The share of Se replaced by S at which Cd3HgSe4 (Pm) reaches a target formation energy

We sought the share of Se replaced by S at which the formation energy of Cd3HgSe4 (Pm) reaches -0.71 eV/atom, within 0.01 eV/atom, using PET-MAD-S 1.6+D3(BJ) calculations in UPET. Runs can be performed at 0, 25, 50, 75 and 100 %, and at no other setting.

At 0 %, the first calculation gave -0.62 eV/atom. Starting at the limit of the range, the first run gave too high a value. The remaining settings all lie on one side of it. Of these, 25 % comes next. Its run gives -0.64 eV/atom. Since the last step moved toward the target without reaching it, we went on to 50 %. This gave -0.66 eV/atom. The direction was right, but the step too small. We therefore continued to 75 % and obtained -0.68 eV/atom. A further step in the same direction, to 100 %, gave -0.71 eV/atom. This lies within the tolerance of the target value. No further runs are needed.